The task: find which of 13 crystals of three elements reaches an isotopically pure lattice thermal conductivity at 300 K of 8.6 W/(m K), within 1.0 W/(m K), calculating one candidate at a time with PBEsol in VASP. For each candidate, the transverse speed of sound is known from earlier calculations:

```json
[
  {"candidate": "Zn4SeS3 (P-43m)", "transverse speed of sound (km/s)": 2.709},
  {"candidate": "Na8Se3S (Pm-3m)", "transverse speed of sound (km/s)": 2.532},
  {"candidate": "SiGeO4 (Cmmm)", "transverse speed of sound (km/s)": 5.631},
  {"candidate": "Rb2HgO2 (I4/mmm)", "transverse speed of sound (km/s)": 1.493},
  {"candidate": "Mg4Se3S (Pm-3m)", "transverse speed of sound (km/s)": 3.462},
  {"candidate": "In4AsP3 (P-4m2)", "transverse speed of sound (km/s)": 2.489},
  {"candidate": "Ca2AsBr (R-3m)", "transverse speed of sound (km/s)": 2.441},
  {"candidate": "ScAlAs2 (P3m1)", "transverse speed of sound (km/s)": 1.863},
  {"candidate": "KMgSb (P4/nmm)", "transverse speed of sound (km/s)": 2.160},
  {"candidate": "Ca3BiN (Pm-3m)", "transverse speed of sound (km/s)": 3.185},
  {"candidate": "RbYS2 (R-3m)", "transverse speed of sound (km/s)": 2.772},
  {"candidate": "CuSbS2 (P3m1)", "transverse speed of sound (km/s)": 2.430},
  {"candidate": "Al3Sb2As (P3m1)", "transverse speed of sound (km/s)": 2.766}
]
```

In earlier results for crystals of three elements, transverse speed of sound and isotopically pure lattice thermal conductivity at 300 K mostly rise together, a higher transverse speed of sound coming with a higher isotopically pure lattice thermal conductivity at 300 K. The next candidate is chosen accordingly.

The first result, for Na8Se3S, is 3.3 W/(m K). Too low. Moving to a higher transverse speed of sound, the next candidate is RbYS2 (2.772 km/s), which yields 4.2 W/(m K). The value is too low, so Ca3BiN is tried next for its higher transverse speed of sound of 3.185 km/s. It gives 5.0 W/(m K). That is too low, so a crystal with a higher transverse speed of sound comes next: Mg4Se3S, with 3.462 km/s. It gives 9.0 W/(m K). This is the crystal that was looked for, and the search ends.